Out of 10 crystals of the NiAs type that contain tellurium, we want the one with a density of 6.3 g/cm³ within 0.1 g/cm³. The density comes from r2SCAN calculations in GPAW, done candidate by candidate. The table below lists the mean atomic mass of each candidate, which is already known.

| candidate | mean atomic mass (u) |
|---|---|
| PdTe | 117 |
| MgTe | 76 |
| PtTe | 161 |
| InTe | 121 |
| BeTe | 68 |
| RhTe | 115 |
| NiTe | 93 |
| AsTe | 101 |
| CrTe | 90 |
| YTe | 108 |

For crystals of the NiAs type that contain tellurium, earlier results show a density that is mostly higher where the mean atomic mass is higher. We let this guide which candidate to try. For BeTe, the first candidate, the density is 5.9 g/cm³. Since we fell short, we look for a higher mean atomic mass. CrTe, at 90 u, gives 6.3 g/cm³. This is within the tolerance, so the search ends with this crystal after two runs.